A search through films with (010) faces for a wanted ionisation energy

To find the crystal among 13 films with (010) faces whose ionisation energy is 6.6 eV, within 0.1 eV, the candidates were calculated one by one with GPAW 26.7.0 at the PBE0@PBE level. The geometries were not relaxed as part of these calculations, but had been relaxed beforehand with PBEsol.

The table below gives the band gap for each candidate, taken from earlier calculations.

```
candidate,crystal structure,film,band gap (eV)
MgCd3O4(010),Amm2,13.0 Å,2.28
GaAlAs2(010),Pmc2_1,6.9 Å,2.73
YIn2N3(010),Immm,4.8 Å,2.03
MgZnO2(010),Cm,6.5 Å,4.64
ZnCdSe2(010),Cm,8.3 Å,3.34
Zn3CdO4(010),Cm,6.6 Å,3.44
SiGeN2O(010),Cc,11.3 Å,4.65
YNbO4(010),P2/c,10.8 Å,5.93
ZnSb(010),Pbca,3.8 Å,2.08
MgSnO2(010),P2_1/m,7.0 Å,3.47
Ca2ZrSnS6(010),P2_1/c,3.5 Å,2.82
AlGaIn3As5(010),Cm,6.3 Å,1.51
LaYO3(010),P2_1/m,5.6 Å,4.60
```

Earlier results for films with (010) faces show that those with a larger band gap mostly also have a higher ionisation energy, and this trend was used to guide the choice of candidates.

The first candidate is Zn3CdO4(010), whose ionisation energy comes out as 7.8 eV.

Because the last result is too high, ZnSb(010) was taken next, as its band gap of 2.08 eV is smaller, and the calculation gives 5.3 eV.

A linear estimate from the last two results places the target near a band gap of 2.79 eV. Among the candidates left, Ca2ZrSnS6(010) is closest at 2.82 eV, and its result is 6.3 eV.

A straight line through the last two results puts the target at a band gap of about 3.04 eV. Of the remaining candidates, ZnCdSe2(010) comes closest with 3.34 eV, and it gives 6.8 eV.

Because none of the untried candidates has a band gap between 2.82 eV and 3.34 eV, which is where the results and the search rule place the wanted crystal, we stopped after four runs. The closest value belonged to ZnCdSe2(010), namely 6.8 eV.